Goal: find the strain along [0001] under uniaxial stress at which the mean nearest-neighbour distance of AgBiSe2 (R-3m) reaches 2.906 Å, within 0.001 Å. Calculations with PBE in ABINIT. Only -1.5, 0, +1.5 and +3 % are open for calculation.

Starting at 0 %: 2.912 Å. Current result: too high. Because stretching a crystal usually moves its atoms apart, -1.5 % is the setting to try next. The run gives 2.906 Å. This is within tolerance of the target, so the search ends.